## Which of the crystals of space group R3m has the wanted shear modulus

The target is a shear modulus of 26.0 GPa, within 2.0 GPa. The candidates are 16 crystals of space group R3m. They are calculated one after the other with SevenNet-l3i5 in SevenNet. Earlier calculations give the mean nearest-neighbour distance for each candidate. The values are listed below.

```
candidate   mean nearest-neighbour distance (Å)
Ge2SnPb                                   2.691
AlTlSeS                                   2.680
TiCrNi2Sb2                                2.564
Ga2In3AsP4                                2.472
CdSnSb2                                   2.840
Be2Cd3Te5                                 2.656
HfCrCN                                    2.146
Al2Cu2Ag                                  2.626
Al4GaSb3P2                                2.517
Si3GeSn2C4                                2.013
CdGeAsP                                   2.436
Al5Sb4As                                  2.637
In5As4P                                   2.647
GaInAsN                                   2.157
Hf4CrCN4                                  2.222
Ga3In2P5                                  2.428
```

Earlier work on crystals of space group R3m links mean nearest-neighbour distance to shear modulus. A larger mean nearest-neighbour distance mostly comes with a lower shear modulus. The choice of candidates follows this.

We start with Ga3In2P5, which gives 34.7 GPa. This is too high. The next candidate should have a larger mean nearest-neighbour distance. Al4GaSb3P2, at 2.517 Å, gives 25.2 GPa. This crystal meets the target. No further candidates are needed.